### Finding the biaxial strain in the (001) plane that gives HfTi2NbSi4 (Pmmm) a chosen in-plane stress

The in-plane stress of HfTi2NbSi4 (Pmmm) is to be brought to -1.119 GPa, within 0.300 GPa, by choosing the biaxial strain in the (001) plane. MACE-MPA-0 calculations in MACE 0.3.16 are used. Calculations are available only at -2.4, -1.2, +1.2 and +2.4 %.

At -2.4 %, the first result is -2.929 GPa.

The result so far was too low. Since more stretching needs more tensile stress, the next run used +1.2 %. It gave 1.268 GPa.

The last two runs define a straight line. It meets the target at about -0.8 %. The next run is at -1.2 %, the nearest setting. The result is -1.276 GPa.

The search ends at -1.2 %. The value there is -1.276 GPa, which meets the target.